The task is to find which of 10 crystals of space group C2/m that contain oxygen has a band gap of 2.559 eV, within 0.100 eV. The band gap is calculated for one candidate at a time, with WC in FLEUR. The geometries were not relaxed in these runs. They had been relaxed with r2SCAN before.

The table below gives the known mean atomic mass of each candidate.

```
candidate   mean atomic mass (u)
V2Zn2O7                     31.3
HfTi3O8                     37.5
ScAl2Ag3O6                  43.2
SiGe3O8                     31.2
Si3GeO8                     23.7
HfTa3O8                     70.8
Sc2AlAg3O6                  44.7
In2O3                       55.5
Co3PdPt2O6                  64.1
Si3SnO8                     27.6
```

Earlier results cover crystals of space group C2/m that contain oxygen. In them, a smaller band gap usually accompanies a higher mean atomic mass. That trend guides which candidate comes next. A first calculation for Co3PdPt2O6 gives 0.000 eV. This lies below the target. The search moves to a lower mean atomic mass. The candidate is V2Zn2O7 (31.3 u), and it gives 1.988 eV. The value falls short. A lower mean atomic mass should help. Si3GeO8 has 23.7 u and gives 4.025 eV. A linear estimate from the last two results points to a mean atomic mass near 29.2 u. The closest candidate left is Si3SnO8, with 27.6 u. Its result is 3.474 eV. Linear estimate: the target lies at a mean atomic mass of about 34.1 u. Among those left, SiGe3O8 is closest, with 31.2 u. It gives 2.339 eV. After five runs, the search stops. The wanted crystal should have a mean atomic mass from 27.6 u to 31.2 u. That follows from the results and the rule used so far. No candidate left to try lies in this interval. The closest result is that of SiGe3O8, with 2.339 eV.